The task: find the pressure at which CaMg2HgO4 (R3m) has a mean nearest-neighbour distance of 2.18 Å, to within 0.01 Å. Each run is a PBE+D3(BJ) calculation in the unnamed code. Only the settings 0, 5, 10, 15 and 20 GPa are available for runs.

At 0 GPa, the first result is 2.23 Å. So far the result is too high. We know that pressure usually brings the atoms closer together, so we move to 10 GPa and get 2.18 Å. That is close enough to the target of 2.18 Å, and we are done after two runs.